**Search over share of In replaced by Ga for a chosen transverse speed of sound of Sc4AlIn3N8 (Cm)**

The question is which share of In replaced by Ga brings the transverse speed of sound of Sc4AlIn3N8 (Cm) to 4.76 km/s, within 0.01 km/s. Each run uses PET-MAD-S 1.6+D3(BJ) in UPET. The search is limited to runs at 0, 33.3, 66.7 and 100 %.

Run one: 100 %, with 5.18 km/s. The first run used the extreme setting and gave a value that is too high, so only settings on one side remain. The next is 33.3 %, which gives 4.78 km/s. The step helped but fell short. A run further on, at 0 %, yields 4.76 km/s. That meets the target of 4.76 km/s within tolerance. The search stops here, after three runs.